This section describes a search among 12 molybdenum-doped crystals that contain carbon for a substitution energy of 0.572 eV, within a tolerance of 0.100 eV. Each candidate was calculated in turn with r2SCAN as implemented in the unnamed code.

Earlier calculations give the distance to the site's neighbours of every candidate. These values are collected in the table below.

| candidate | crystal structure | defect | mean distance to neighbours (Å) |
|---|---|---|---|
| HfTiCN | R3m | Mo-doped, cell of 28 atoms | 2.244 |
| Cr23C6 | Fm-3m | Mo-doped, cell of 29 atoms | 2.162 |
| Zr5C3N2 | R-3m | Mo-doped, cell of 30 atoms | 2.301 |
| W2C | P-31m | Mo-doped, cell of 27 atoms | 2.116 |
| Ta2VC3 | Immm | Mo-doped, cell of 30 atoms | 2.211 |
| Hf2CN | C2/m | Mo-doped, cell of 32 atoms | 2.324 |
| TaNbC2 | Cm | Mo-doped, cell of 24 atoms | 2.243 |
| TaVC2 | R-3m | Mo-doped, cell of 28 atoms | 2.211 |
| TiTaNbC3 | P3m1 | Mo-doped, cell of 24 atoms | 2.214 |
| ZrHf2CN2 | P3m1 | Mo-doped, cell of 24 atoms | 2.315 |
| NbSiC2 | P3m1 | Mo-doped, cell of 32 atoms | 2.016 |
| TiCrC2 | R-3m | Mo-doped, cell of 28 atoms | 2.115 |

In earlier results for molybdenum-doped crystals that contain carbon, the distance to the site's neighbours and the substitution energy mostly rise together, so that a larger distance to the site's neighbours goes with a higher substitution energy. We use this to pick candidates.

For the first candidate, Mo-doped Hf2CN, the calculation yields a substitution energy of 2.925 eV. The value lies above the target. A crystal with a smaller distance to the site's neighbours is therefore next: Mo-doped W2C, whose distance to the site's neighbours is 2.116 Å. It gives -0.244 eV. The linear estimate based on the last two results is a distance to the site's neighbours of about 2.170 Å. We therefore calculated Mo-doped Cr23C6, whose distance to the site's neighbours of 2.162 Å is the closest among those left, and obtained 0.555 eV. That matches the target of 0.572 eV, so this is the crystal sought, found after three runs.